The question here is at which pressure the density of TiWN2 (R-3m) reaches 11.37 g/cm³, within 0.02 g/cm³. We answer it with PBEsol calculations in Quantum ESPRESSO. The available settings are limited to 0, 1.5, 3 and 6 GPa.

The first run, at 0 GPa, gives 11.22 g/cm³. Our current value is too low, and pressure raises the density. The search therefore moves to 1.5 GPa, which gives 11.27 g/cm³. The change helped but fell short, so we continue in the same direction to 6 GPa, which yields 11.41 g/cm³. Between 1.5 GPa and 6 GPa the value passes the target. Trying 3 GPa, inside that range, we get 11.31 g/cm³. Between the neighbouring settings 3 GPa and 6 GPa, the results bracket the target of 11.37 g/cm³, but neither lies within the tolerance. So no available setting works here. The nearest is 6 GPa, giving 11.41 g/cm³, and a straight line between the two results suggests the target would be met at about 4.8 GPa.